This section determines, by rev-vdW-DF2 calculations in VASP, the pressure that brings the mean nearest-neighbour distance of InPbTe (R-3m) to 2.826 Å with a tolerance of 0.004 Å. Calculations can be run only at the following settings: 0, 1.5, 3, 4.5 and 6 GPa.

At 6 GPa, the starting point, the result is 2.818 Å. The value so far is too low. Since pressure usually brings the atoms closer together, the next setting lies on the side this indicates, and 3 GPa gives 2.853 Å. Since the target falls between the values at 3 GPa and 6 GPa, a run at 4.5 GPa, which sits between them, comes next. This gives 2.828 Å. This is within tolerance of the target, so the search ends here.